## Screening crystals that contain nickel by Debye temperature

Among 15 crystals that contain nickel, we seek one with a Debye temperature of 565.75 K within 10.00 K. The calculations use PET-OMAD-S as implemented in UPET 0.3.1, one candidate at a time. The table gives the mean nearest-neighbour distance of the candidates, taken from earlier calculations.

```
candidate,structure,mean nearest-neighbour distance (Å)
NbNi3,I4/mmm,2.5411
YNi2Si2,I4/mmm,2.4287
Sc2NiPdSb2,P-4m2,2.6473
Co3NiSi8,Pm-3m,2.3000
Ni3Pb2O2,R-3m,2.1032
ScNi2Si2,I4/mmm,2.3812
LaNi2Si2,I4/mmm,2.4741
Al3NiPtRh,P4mm,2.5439
LaNi2,cubic Laves,2.7048
NiSi2,fluorite,2.3359
ZrHfNi2Sn2,P-4m2,2.6204
NiS,rock salt,2.3241
YNi2B2C,I4/mmm,1.8464
YNiBi,half-Heusler,2.7674
ZrHfNi4Si4,Cmmm,2.3711
```

Previous results on crystals that contain nickel indicate that the Debye temperature is mostly lower where the mean nearest-neighbour distance is larger. The search relies on this trend. Our first candidate, YNi2Si2, yields 458.52 K. This falls short of the target. The next candidate has a smaller mean nearest-neighbour distance. We choose Co3NiSi8, with 2.3000 Å, which yields 575.34 K. This crystal is therefore the one sought, and the search ends.